For KCl (rock salt), the question was at which pressure its minimum direct gap would equal 5.976 eV, to within 0.080 eV. Runs with PBE in Elk were made to answer it. Relaxation of the crystal structures had been carried out beforehand with r2SCAN. Runs were possible at 0, 2, 4 and 8 GPa and at no intermediate or further settings.

A first run was made at 0 GPa and gave 5.202 eV. At the outermost setting the value was too low. This left the settings on one side only, and of these 2 GPa was taken next. It gave 5.504 eV. A linear estimate from the last two runs put the target at about 5.1 GPa, so the next run was made at the nearest available setting, 4 GPa. It gave 5.743 eV. That step moved towards the target without reaching it, and a run further on, at 8 GPa, gave 6.123 eV. No setting met the tolerance. The neighbouring settings 4 GPa and 8 GPa bracketed the target of 5.976 eV, and the nearer result came from 8 GPa, at 6.123 eV. Linear interpolation between them placed the target at about 6.5 GPa.